Exercise: tuning the lattice parameter a of Cr2Al (I4/mmm) through the pressure

Problem: at which pressure does the lattice parameter a of Cr2Al (I4/mmm) reach 2.912 Å, within 0.001 Å? We answer this with calculations using r2SCAN in VASP 6.6.1. The allowed settings are 0, 2, 4 and 6 GPa, and no others.

Start with a run at 0 GPa. This gives 2.920 Å. We have a value that is too high. It is known that pressure usually shortens the lattice parameters. That points the search toward 4 GPa. With 4 GPa we obtain 2.904 Å.

From the last two points, a straight line predicts the target at roughly 2.0 GPa. We choose 2 GPa, which is closest. The result is 2.912 Å. This is within the tolerance. The search ends here.

The table that follows repeats each run described above. The runs are given in the order in which they were made.

```
pressure (GPa)  a (Å)
0               2.920
4               2.904
2               2.912
```